I ask which of 9 crystals that contain hafnium has an elastic constant C12 of 208.96 GPa, within 5.00 GPa, and calculate the elastic constant C12 for one candidate at a time with PET-OMat-S in UPET. The formation energy of each candidate is known from earlier calculations and is listed below.

| candidate | structure | formation energy (eV/atom) |
|---|---|---|
| HfCrC | P3m1 | −0.294 |
| HfTiN2 | P4/mmm | −1.775 |
| Hf2AlN | P6_3/mmc | −1.109 |
| Hf2Cr3N5 | I4/mmm | −0.974 |
| Hf6GaSn | P-6m2 | −0.208 |
| ZrHf2C2N | P3m1 | −1.316 |
| HfTi5Ge4 | P4/m | −0.649 |
| HfCrN2 | P3m1 | −0.922 |
| HfNbN2 | P4/mmm | −1.373 |

The choice is guided by a trend seen earlier for crystals that contain hafnium. Where the formation energy is higher, the elastic constant C12 is mostly lower. Beginning with Hf2AlN, I get 74.12 GPa. That is too low, so I turn to a crystal with a lower formation energy: HfTiN2, whose formation energy is −1.775 eV/atom. It gives 208.62 GPa. This is the crystal I was looking for.